### What biaxial strain in the (001) plane gives KLaRu2O6 (P4/mmm) the density we want?

The question here is which biaxial strain in the (001) plane brings the density of KLaRu2O6 (P4/mmm) to 6.74 g/cm³, within 0.02 g/cm³. We answer it with PBEsol calculations in VASP 6.6.1. The possible settings are -3, -1.5, 0, +1.5 and +3 %. Runs at other values are not an option.

We start at 0 % and get 6.63 g/cm³. Physics gives a clear hint here, since stretching a crystal usually lowers its density. As the value so far is too low, the next step is −1.5 %, which yields 6.74 g/cm³. That is within the tolerance, so the search ends here after two runs.